We want the biaxial strain in the (001) plane at which YSc2InN4 (I-4m2) has a mean nearest-neighbour distance of 2.2625 Å. A tolerance of 0.0006 Å is allowed. The runs use PBE in VASP 6.6.1. The setting is limited to a fixed set. It can take -1, 0, +1 and +2 %, and nothing in between.

The first run is at +1 %. It gives 2.2606 Å.

That is below the target. A single run cannot tell the direction, so we also try +2 %. It gives 2.2572 Å.

A straight line through the last two runs reaches the target at about +0.4 %. The nearest available setting is 0 %. It gives 2.2637 Å.

The neighbours 0 % and +1 % enclose the target of 2.2625 Å. Still, neither result is within the tolerance. The best available setting is 0 %, with 2.2637 Å. A linear estimate places the target at roughly +0.4 %.